### Picking a candidate from crystals that contain palladium with a given Debye temperature

Out of 12 crystals that contain palladium, the goal is one with a Debye temperature of 387.7 K, within 6.0 K. Candidates are calculated one after another with PET-OMat-S in UPET 0.3.1. Earlier calculations give the following mean nearest-neighbour distances for the candidates:

| candidate | structure | mean nearest-neighbour distance (Å) |
|---|---|---|
| NiPdGe2 | P2_1/m | 2.421 |
| MnPdSi | P-62m | 2.423 |
| Pd3Ir | C2/c | 2.702 |
| PdSi | CsCl type | 2.646 |
| NiPdSi4 | R-3m | 2.385 |
| Mn6FePd | Pm-3 | 2.279 |
| LaPd2Ge3 | P6/mmm | 2.784 |
| Cd7Pd3 | Im-3m | 2.802 |
| SrZnPdGe2 | I-4m2 | 2.733 |
| Fe2PdPt5 | I4/mmm | 2.758 |
| PdPtSi | P-43m | 2.477 |
| Fe6PdPt | P4/mmm | 2.635 |

Among crystals that contain palladium, a larger mean nearest-neighbour distance has mostly gone together with a lower Debye temperature in earlier results, and we can use that to pick candidates.

1. First up is PdPtSi, with a Debye temperature of 219.7 K.
2. To bring the value up, the next candidate needs a smaller mean nearest-neighbour distance. That is Mn6FePd, with 2.279 Å, which gives 390.8 K.

So this crystal is the one, found after two runs.